### Tuning the biaxial strain in the (001) plane to reach a chosen mean nearest-neighbour distance for SrSnO3 (P4/mbm)

The exercise asked at which biaxial strain in the (001) plane the mean nearest-neighbour distance of SrSnO3 (P4/mbm) reached 2.1565 Å, within 0.0010 Å. Calculations with rigid-ion Morse in LAMMPS were used to answer it. The available settings were -2.25, -1.5, -0.75 and 0 %, and no calculations were made between or beyond them.

A first run was made at -2.25 %. It gave 2.1490 Å. The result so far was too low. Since stretching a crystal usually moves its atoms apart, the next run used -0.75 %, which gave 2.1647 Å. The linear estimate from the last two runs was about -1.53 %. The closest setting available was -1.5 %, and it gave 2.1564 Å. The value was within the tolerance of the target, which ended the search.